**Finding the biaxial strain in the (001) plane that gives SrHfO3 (Pnma) a chosen minimum direct gap**

This section finds the biaxial strain in the (001) plane at which SrHfO3 (Pnma) has a minimum direct gap of 3.915 eV, within 0.020 eV. The runs use PBE in CP2K 2026.2. The geometry of each crystal was relaxed beforehand, using PBEsol. Values can be obtained at 0, +1.2, +2.4 and +3.6 %, but not in between.

The first setting is 0 %. It gives 4.352 eV. Too high a result at the end of the range leaves only one direction open. The first run gave such a result. The next run therefore uses +2.4 %. It yields 4.075 eV. By a linear estimate from the last two runs, the target lies at about +3.8 %. The next run is at +3.6 %, the closest setting. It gives 3.917 eV. With this, the target is reached. Three runs were needed in total.